For MgCdSeS (P3m1), the volume per atom depends on the biaxial strain in the (10-10) plane. This search finds the biaxial strain in the (10-10) plane that gives a volume per atom of 25.15 Å³, within 0.03 Å³. The calculations are done with r2SCAN in the unnamed code. Runs are possible only at the following settings: -2.4, -1.6, -0.8 and 0 %.

The search starts at 0 %. The result is 25.73 Å³. The current value is too high. It is known that stretching a crystal usually gives it more volume. The search therefore moves to -0.8 %, which gives 25.54 Å³. A linear estimate from the last two runs puts the target near -2.44 %. The closest setting that can be used is -2.4 %. It gives 25.15 Å³. The result matches the target of 25.15 Å³ within the tolerance. No further runs are needed.